# Finding the biaxial strain in the (100) plane that gives FeSe2 (Pnnm) a wanted mean nearest-neighbour distance

For FeSe2 (Pnnm), we look for the biaxial strain in the (100) plane that brings the mean nearest-neighbour distance to 2.35 Å, within 0.01 Å. Each setting is calculated with PBEsol, using VASP. Only the following settings can be run: -2.4, -1.2, 0, +1.2 and +2.4 %.

A first calculation at 0 % gives 2.33 Å. The value so far is too low. Since stretching a crystal usually moves its atoms apart, the next setting should lie on the side that corrects this, so the next run uses +1.2 %. It gives 2.35 Å. With this, the target 2.35 Å is met within the tolerance. The search is complete.